The strain along [0001] under uniaxial stress required for AlIn3AsP3 (P3m1) to have a minimum direct gap of 0.337 eV, within a tolerance of 0.010 eV, is found through a series of LDA calculations in GPAW. All structures had been relaxed with r2SCAN prior to the calculations reported here. Calculations are available only at the settings -0.75, 0, +0.75 and +1.5 %.

The search begins at 0 %, where the result is 0.408 eV. As the value exceeds the target and the direction of change is not yet known, a further run at -0.75 % is made. It yields 0.476 eV. The last two runs, joined by a straight line, point to roughly +0.78 %. At +0.75 %, the closest setting that can be used, the result is 0.337 eV. This satisfies the tolerance, which concludes the search.